The question addressed was at what biaxial strain in the (10-10) plane the minimum direct gap of ScGaInN3 (P3m1) would be 1.83 eV, with a tolerance of 0.01 eV. It was answered by a series of PBEsol calculations in Quantum ESPRESSO. The calculations were restricted to -2.4, -1.6, -0.8 and 0 %, and no other settings were available.

The initial setting was 0 %, for which 1.77 eV was obtained.

Since the first run already lay at an end of the range and fell below the target, the remaining choices lay on a single side. The search moved to -1.6 %, where the result was 1.88 eV.

A linear estimate from the last two runs placed the target near -0.87 %. The run was made at the closest available setting, -0.8 %, and gave 1.83 eV.

This value satisfied the tolerance set for the target, and the search finished after three runs in total.

The following table records every run in the sequence in which it was carried out.

```
strain (%),minimum direct gap (eV)
0,1.77
-1.6,1.88
-0.8,1.83
```